Target: a density of 4.9 g/cm³, within 0.2 g/cm³, among 14 crystals that contain silicon. Each candidate is calculated separately with PET-OMat-S+D3(BJ) in UPET.

Known mean atomic mass for all candidates:

| candidate | mean atomic mass (u) |
|---|---|
| SiGe5N8 (Cc) | 35.9 |
| SiGeSn2O8 (Pmmm) | 38.8 |
| Cd4SiS6 (Cc) | 60.9 |
| SiS2 (P4_2/nmc) | 30.7 |
| HfSiCO6 (P1) | 35.0 |
| SiO2 (I-4m2) | 20.0 |
| SiH3F (P2_1/c) | 10.0 |
| Mg2SiSnN4 (I-4) | 31.4 |
| Si3GeO8 (C2) | 23.7 |
| Y2Ni2SiTe (R3m) | 75.1 |
| Mg2Zn2SiGeO8 (Cm) | 29.1 |
| WMoSi4 (P2) | 65.4 |
| SiTeS (Ima2) | 62.6 |
| Ti3SiO8 (R-3) | 25.0 |

Earlier results for crystals that contain silicon show that those with a higher mean atomic mass mostly have a higher density as well. That guides which candidate to try.

1. Starting with Ti3SiO8, the calculated density is 4.6 g/cm³.
2. The result is below the target, so the next candidate should have a higher mean atomic mass. Mg2Zn2SiGeO8 has 29.1 u and comes out at 4.2 g/cm³.
3. With Mg2Zn2SiGeO8, the result moved off target despite its mean atomic mass. The search goes on. Since the result falls short of the target, the next candidate should have a higher mean atomic mass. This is SiGe5N8 (35.9 u), which gives 4.9 g/cm³.

That is the one. Finished after three runs.